Using VASP with PBEsol, we determined which pressure brings the volume per atom of LiNbO3 (R-3) to 10.2 Å³, allowing a deviation of 0.1 Å³. Runs are available at 0, 4, 8 and 12 GPa and at no other settings.

Starting at 0 GPa, we obtain 11.0 Å³.

Because pressure lowers the volume per atom, a result that is too high points towards 8 GPa. The calculation at that setting gives 10.2 Å³. This meets the target within the tolerance, and the search is therefore complete.